Calculations with PBE in GPAW 26.7.0 were used to locate the biaxial strain in the (001) plane at which the mean nearest-neighbour distance of Hf3Co2Si3 (Cmcm) came to 2.463 Å, within 0.002 Å. Only the settings -1, 0, +1 and +2 % were available for the calculations.

The first run, at 0 %, gave 2.453 Å. The value obtained so far was too low. Since stretching a crystal usually moves its atoms apart, the search moved to +1 %, which gave 2.464 Å. This value fell within the tolerance, so the search was concluded after two runs. Interpolated between the runs, the value of 2.463 Å corresponded to a setting of about +0.91 %.